One candidate at a time, the Young's modulus of 13 crystals of three elements is calculated with PET-MAD-S 1.6 in UPET until one comes to 68 GPa, within 10 GPa. The table lists the mean nearest-neighbour distance of every candidate, taken from earlier calculations.

| candidate | mean nearest-neighbour distance (Å) |
|---|---|
| Cs2IBr (P4/mmm) | 3.84 |
| MgGeO3 (R-3c) | 1.79 |
| HfMoO5 (Cm) | 1.84 |
| Zr2RuSi (P6_3/mmc) | 2.71 |
| Ta2Nb3N5 (Amm2) | 2.22 |
| Al4PN3 (P-43m) | 1.99 |
| NaAgSe (P4/nmm) | 2.86 |
| TiPtMo2 (P4_2/mmc) | 2.55 |
| Mg2PBr (P3m1) | 2.57 |
| Y2InN3 (I4/mmm) | 2.35 |
| Zn2HgS3 (P3m1) | 2.38 |
| Ba3PdO4 (I4/mmm) | 2.31 |
| Si3Pb3N8 (R-3m) | 1.92 |

Among crystals of three elements, a larger mean nearest-neighbour distance mostly goes with a lower Young's modulus, according to earlier results. The search uses this. The search starts with Cs2IBr, which gives 21 GPa. The result falls short of the target. Next is a crystal with a smaller mean nearest-neighbour distance, NaAgSe (2.86 Å), which gives 44 GPa. A straight line through the last two results puts the target at a mean nearest-neighbour distance of about 1.84 Å. Of the remaining candidates, HfMoO5 comes nearest, with 1.84 Å. It gives 104 GPa. The straight line through the last two results reaches the target at a mean nearest-neighbour distance of about 2.45 Å, and Zn2HgS3 (2.38 Å) is closest among those left. It gives 64 GPa. This is the crystal sought, and the search ends.